Calculations with PBE in VASP are used to identify, among 9 crystals that contain copper, a crystal with a basal-plane product of resistivity and mean free path of 5.6 ×10⁻¹⁶ Ω m², within 0.3 ×10⁻¹⁶ Ω m². Candidates are taken one at a time. The candidates and their volumes per atom, taken from earlier calculations, are as follows.

```
candidate  structure  volume per atom (Å³)
TiTaCuRu        P4mm                15.062
CoCuAgIr        P3m1                14.029
Al2Cu2Pt         R3m                14.187
CoCuRu          I4mm                12.248
ScCu       CsCl type                17.355
TaCu2Ru       P4/mmm                13.967
NiCuRu          P3m1                12.437
In3NiCu         P3m1                19.041
Al2Cu2Ag         R3m                14.704
```

For crystals that contain copper, a larger volume per atom has in earlier results usually been accompanied by a larger basal-plane product of resistivity and mean free path. The next candidate was selected accordingly.

The first calculation, for ScCu, yields a basal-plane product of resistivity and mean free path of 9.8 ×10⁻¹⁶ Ω m².

The value exceeds the target. The next candidate therefore has a smaller volume per atom: TiTaCuRu, at 15.062 Å³, which gives 16.7 ×10⁻¹⁶ Ω m².

Contrary to the rule of thumb, TiTaCuRu gives a value further from the target. The volume per atom is therefore not the sole factor, and the search goes on. Since the result is too high, CoCuRu is chosen next for its smaller volume per atom of 12.248 Å³. Its calculated value is 5.7 ×10⁻¹⁶ Ω m².

As the result lies within the tolerance, the search ended with this crystal.